Question: which of 14 films with (110) faces that contain oxygen has an ionisation energy of 5.96 eV, within 0.10 eV? The ionisation energy is calculated with HSE06 in VASP, one candidate at a time. Structures: relaxed with PBEsol prior to the calculations reported here.

For each candidate, the band gap from earlier calculations is as follows.

| candidate | crystal structure | film | band gap (eV) |
|---|---|---|---|
| La2YCu3O6(110) | C2/m | 3.6 Å | 3.2 |
| SiO2(110) | – | 11 Å, O at the surface | 5.5 |
| Zn2SeO(110) | – | 8 Å, O at the surface | 1.6 |
| Si2N2O(110) | Cmc2_1 | 9.4 Å | 5.1 |
| Sc2Si2O7(110) | C2/m | 15.2 Å | 6.1 |
| NiWO4(110) | P2/c | 7.1 Å | 3.4 |
| Zn2SO(110) | P4/mmm | 9.5 Å | 1.9 |
| TiSiO4(110) | Imm2 | 9.7 Å | 2.0 |
| Ta2O5(110) | Cmmm | 11.1 Å | 3.9 |
| HfTiO4(110) | I4_1md | 4.7 Å | 5.5 |
| Si3SO5(110) | – | 11 Å, S at the surface | 4.3 |
| MoSnO4(110) | I4_1md | 4.7 Å | 3.8 |
| SiGeO4(110) | I4_1md | 6.5 Å | 4.8 |
| ThSiO4(110) | – | 13 Å, O at the surface | 5.9 |

For films with (110) faces that contain oxygen, earlier results indicate that the ionisation energy is mostly higher when the band gap is larger. This is used to select candidates.

First, MoSnO4(110) is calculated, giving 7.30 eV. This is too high, so a crystal with a smaller band gap is next: TiSiO4(110), with a band gap of 2.0 eV. It gives 7.06 eV. Since the result exceeds the target, the search turns to Zn2SeO(110), whose band gap is smaller, at 1.6 eV. Its result is 6.00 eV. With a deviation from 5.96 eV inside the tolerance, this crystal is the one sought.